GaN (wurtzite): finding the biaxial strain in the (0001) plane for a given density

Problem: at which biaxial strain in the (0001) plane does the density of GaN (wurtzite) reach 5.96 g/cm³, to within 0.02 g/cm³? This is answered by calculations with Stillinger-Weber in LAMMPS 22 Jul 2025. The available settings are -2, -1, 0, +1 and +2 %. Runs cannot be performed anywhere else.

Starting at −1 %, the calculation gives 6.14 g/cm³.

At present the value is too high. It is known that stretching a crystal usually lowers its density, so the search moves to 0 %. This gives 6.05 g/cm³.

Linearly, the target would lie at about +1.0 %. The closest setting available is +1 %. It gives 5.97 g/cm³.

This falls within the tolerance, which ends the search.